The aim here is to find at which share of Si replaced by Ge the formation energy of Si3Sn (Fmm2) comes to 0.121 eV/atom, within 0.004 eV/atom. I answer this with PBEsol calculations in the unnamed plane-wave code. Calculations can be carried out only at the following settings: 0, 33.3, 66.7 and 100 %.

I began at 33.3 % and obtained 0.175 eV/atom. The result is too high, but one point cannot show the direction of change, so I added a run at 66.7 %. This gave 0.152 eV/atom. I continued in the same direction to 100 %, as the last step had not gone far enough. This yielded 0.120 eV/atom. The result agrees with the target within the tolerance, and the search was complete after three runs.